The aim is to find, among 12 crystals that contain magnesium, a crystal with an effective electron mass of 0.36 mₑ, to within 0.01 mₑ. Each candidate is calculated in turn with PBEsol in VASP 6.6.1.

Known band gaps from earlier calculations, one per candidate:

\begin{tabular}{lrr}
\hline
candidate & structure & band gap (eV) \\
\hline
Ba3MgO4 & Pm-3m & 0.5 \\
Mg2Cd4Te5Se & Pmm2 & 1.0 \\
MgO & R-3m & 4.0 \\
Mg2GeO4 & I-42d & 3.3 \\
Mg5Se2S3 & Cm & 2.7 \\
Mg3ZnTe4 & Cm & 1.6 \\
Mg5ZnHg2Se4S4 & Imm2 & 1.3 \\
Mg4Ga2Ag2Se7S & Pm & 1.5 \\
Mg5Cd3S8 & P222 & 2.3 \\
MgHg2S3 & Imm2 & 0.5 \\
MgCd4Te2Se3 & R3m & 0.3 \\
MgCdGePbO6 & R3 & 0.6 \\
\hline
\end{tabular}

For crystals that contain magnesium, earlier results show band gap and effective electron mass mostly rising together: a larger band gap usually means a larger effective electron mass. I pick candidates accordingly. First, MgO: 0.40 mₑ. Too high. I pick Mg2GeO4, with a smaller band gap of 3.3 eV, and get 0.35 mₑ. That puts it within the tolerance of the target, so this is the crystal sought, found after two runs.